For VPt4Ge (P-6m2), we searched for the biaxial strain in the (0001) plane yielding a density of 16.88 g/cm³ within 0.04 g/cm³, with each run calculated at the r2SCAN level in VASP 6.6.1. Runs can be carried out only at -2.4, -1.2, 0, +1.2 and +2.4 %, with no intermediate settings.

We began at 0 %, which yields 16.52 g/cm³.
With the current value too low, the choice of the next setting follows from the fact that stretching a crystal usually lowers its density. Accordingly, -2.4 % is calculated next and yields 16.88 g/cm³.
This agrees with the target of 16.88 g/cm³ within the tolerance, and the search therefore ends here.